The question is which of 11 crystals that contain aluminium reaches a minimum direct gap of 1.28 eV within 0.10 eV. Each candidate gets its own r2SCAN calculation in GPAW. I used structures relaxed with PBEsol as input for these calculations. The candidates and their mean atomic masses, which are already known:

| candidate | mean atomic mass (u) |
|---|---|
| Al2Ga3InAs6 (P3m1) | 69 |
| AlGa7Sb3As5 (Cm) | 78 |
| AlInSbP (Pmm2) | 74 |
| KNa2AlF6 (Fm-3m) | 23 |
| BaAlSiH (P3m1) | 48 |
| AlGaInP3 (Imm2) | 51 |
| GaAlN2 (Pmn2_1) | 31 |
| AlGa2As2P (I-4m2) | 58 |
| AlGaCu2O4 (P2/m) | 36 |
| Al3SbAs2 (P3m1) | 59 |
| AlGa2As3 (P3m1) | 65 |

Among crystals that contain aluminium, a higher mean atomic mass has mostly gone with a smaller minimum direct gap in earlier results, so I let that guide which candidate to try.

Starting with AlGaCu2O4, I obtain a minimum direct gap of 1.80 eV. To bring the value down I go to a higher mean atomic mass: AlGaInP3 at 51 u gives 1.90 eV. The rule of thumb fails for AlGaInP3: the result moved away from the target. Clearly the mean atomic mass is not all that matters. I keep searching. To bring the value down I go to a higher mean atomic mass: AlGa2As2P at 58 u gives 1.84 eV. The result is too high. Next is AlGa2As3, whose mean atomic mass is higher at 65 u, and it gives 1.31 eV. This is the crystal I was looking for.